### Finding a crystal with a set band gap among crystals of space group C2 that contain oxygen

Which of these 10 crystals of space group C2 that contain oxygen has a band gap of 7.487 eV, within 0.100 eV? To answer that, the candidates were calculated one at a time with PBE0@PBE in GPAW. The structures were not relaxed with the same method. That step had been done with r2SCAN beforehand.

Before starting, we already had the mean atomic mass for all candidates, given in the following table.

```
candidate,mean atomic mass (u)
La3Y3Nb2O14,50
K2GePbO4,53
Rb2GePbO4,64
LuYTa2O8,63
Cs2GePbO4,76
Si2GeO6,25
CdGe2SnO7,44
Si2GeSnO8,31
LaLuSi2O7,44
ZrSi2GeO8,29
```

The choice is guided by earlier results for crystals of space group C2 that contain oxygen: in those, a higher mean atomic mass mostly came with a smaller band gap.

For the first run I took Si2GeSnO8, and the result is 6.118 eV. This is less than the target, which points toward a lower mean atomic mass. Si2GeO6, with 25 u, gives 7.566 eV. This crystal is the answer, since its result is within the tolerance of the target.